**Finding a crystal with a set longitudinal speed of sound among crystals that contain gallium**

The question was which of 10 crystals that contain gallium has a longitudinal speed of sound of 10.7 km/s, within 0.2 km/s. We calculated the longitudinal speed of sound for one candidate at a time with PET-MAD-S 1.6 in UPET.

The candidates and their already known mean atomic masses were as follows.

| candidate | structure | mean atomic mass (u) |
|---|---|---|
| AlGa2InS6 | R3 | 47.36 |
| AlGa3In2P6 | Cm | 54.30 |
| GaIn2N3 | Imm2 | 56.90 |
| Al2GaIn4As7 | C2 | 79.10 |
| Al2GaB3N6 | P31m | 20.01 |
| Ga2B3N5 | Cm | 24.19 |
| GaInSb2 | Ima2 | 107.02 |
| Ga3SbPN | P3m1 | 62.65 |
| AlGaInSb2P | C222_1 | 81.00 |
| LiGa | Fd-3m | 38.33 |

Earlier results for crystals that contain gallium showed that those with a higher mean atomic mass mostly have a lower longitudinal speed of sound. This guided the choice of candidates.

First calculated was LiGa, with a longitudinal speed of sound of 4.8 km/s. The result fell short of the target, so we went to Al2GaB3N6, whose mean atomic mass of 20.01 u is lower. It gave 10.7 km/s. That matched the target of 10.7 km/s, and no further crystals were checked.